The task is to tune the strain along [11-20] under uniaxial stress for TaB2 (P6/mmm) until its maximum zone-centre phonon frequency without LO shift is 814.57 cm⁻¹, give or take 0.70 cm⁻¹. Each run is a PBEsol calculation in VASP. Runs are possible only at 0, +1.2, +2.4 and +3.6 %.

At +3.6 %, the first run gives 799.68 cm⁻¹. As the first run was made at an end of the range and fell short, there is just one direction left to explore. Trying +1.2 % gives 808.44 cm⁻¹. The linear estimate from the last two runs is about −0.5 %. We take 0 %, the closest available setting. The result is 814.17 cm⁻¹. This is within the tolerance. The search ends after three runs.